# Searching among crystals of three elements for a given elastic constant C33

Candidates from a set of 10 crystals of three elements are calculated in turn, with MACE-MPA-0 in MACE 0.3.16, until one has an elastic constant C33 within 9.00 GPa of 264.28 GPa. The table lists the volume per atom of each candidate, taken from earlier calculations.

| candidate | structure | volume per atom (Å³) |
|---|---|---|
| Hf4MoN5 | R-3m | 11.461 |
| Cu6PtIr | P-6m2 | 12.794 |
| CrAl2B6 | R-3m | 8.087 |
| InNiSn | I4/mmm | 20.138 |
| CdCoO2 | P4/mmm | 12.113 |
| TiAl3Ir2 | P-3m1 | 14.987 |
| CoAuPb4 | I422 | 24.368 |
| Sr3Ga2O6 | I4/mmm | 14.112 |
| NbRuN2 | P-6 | 11.003 |
| Mn2Co3Pt3 | P-4m2 | 13.498 |

Previous results for crystals of three elements relate the two properties. Those with a larger volume per atom mostly have a lower elastic constant C33, and this directs the choice.

1. Mn2Co3Pt3 is calculated first and gives an elastic constant C33 of 293.26 GPa.
2. A value above the target calls for a larger volume per atom. The choice is TiAl3Ir2, whose volume per atom is 14.987 Å³, and its result is 265.75 GPa.

The target was 264.28 GPa. This crystal meets it within the tolerance, so the search stops here.